For ZnO (zinc blende), the density depends on share of Zn replaced by Mg. The aim is a value of 4.1 g/cm³, within 0.1 g/cm³. The calculations are done with PBE in VASP 6.6.1. The settings at which a calculation may be performed are restricted to 0, 25, 50, 75 and 100 %.

Start at 25 %. The result is 4.8 g/cm³. Too high so far. One point cannot show the trend. The next run is at 75 %, and it gives 3.4 g/cm³. A linear estimate from the last two runs points to about 50 %. The run at 50 % is the nearest possible. Its value is 4.1 g/cm³. This result is within the tolerance. In total the search used three runs.